# Identifying a crystal with a prescribed effective electron mass among crystals that contain mercury

To find a crystal among 16 crystals that contain mercury whose effective electron mass equals 0.633 mₑ within 0.020 mₑ, we calculated the effective electron mass candidate by candidate using r2SCAN in GPAW. Prior to these calculations, the crystal structures were relaxed with PBEsol.

Earlier calculations provide the minimum direct gap for each candidate, and these values are collected in the following table.

<table>
<tr><th>candidate</th><th>minimum direct gap (eV)</th></tr>
<tr><td>HgF2 (fluorite)</td><td>1.7</td></tr>
<tr><td>NaLiHgTe2 (P-4m2)</td><td>0.8</td></tr>
<tr><td>Ga2HgTe4 (I-4)</td><td>1.2</td></tr>
<tr><td>Rb4HgP2 (R-3m)</td><td>1.3</td></tr>
<tr><td>Cd3HgTe2Se2 (Pm)</td><td>0.4</td></tr>
<tr><td>Ga2HgS4 (I-4)</td><td>2.2</td></tr>
<tr><td>Al2HgTe4 (I-4)</td><td>1.7</td></tr>
<tr><td>Cs2HgS2 (Pbam)</td><td>2.7</td></tr>
<tr><td>In2HgTe4 (I-4)</td><td>1.0</td></tr>
<tr><td>Na2HgSiTeSe3 (Cm)</td><td>1.4</td></tr>
<tr><td>Li2HgI4 (P-42m)</td><td>2.0</td></tr>
<tr><td>K4HgP2 (R-3m)</td><td>1.4</td></tr>
<tr><td>Cs2HgSe2 (Pbam)</td><td>2.3</td></tr>
<tr><td>MgHg2Te3 (P3m1)</td><td>0.4</td></tr>
<tr><td>Cs4HgP2 (R-3m)</td><td>1.5</td></tr>
<tr><td>Zn2HgTeS2 (P3m1)</td><td>0.3</td></tr>
</table>

Among crystals that contain mercury, earlier results indicate that a larger minimum direct gap is mostly accompanied by a larger effective electron mass. This relation was used to select the next candidate.

1. For the first candidate, Al2HgTe4, we obtain an effective electron mass of 0.283 mₑ.
2. The value falls short of the target, and we therefore selected Cs2HgS2, whose minimum direct gap of 2.7 eV is larger. Its calculation gives 0.637 mₑ.

With agreement within the tolerance, this crystal is the one sought, found after two runs.